### Target mean nearest-neighbour distance for Li3SeS2 (P4/mmm): a scan over pressure

This search looks for the pressure that brings the mean nearest-neighbour distance of Li3SeS2 (P4/mmm) to 2.6165 Å. A deviation of up to 0.0090 Å is accepted. All runs use PBEsol in CP2K. Only the settings 0, 5, 10, 15 and 20 GPa were available for the runs.

Run one is at 0 GPa, with a result of 2.6722 Å. The value obtained so far is too high. Since pressure usually brings the atoms closer together, the search moves to 10 GPa. This run gives 2.5640 Å. By a linear estimate, the target lies at roughly 5.1 GPa. The run is made at 5 GPa, the nearest available setting. It returns 2.6136 Å. The result falls within the tolerance. In total, the search took three runs.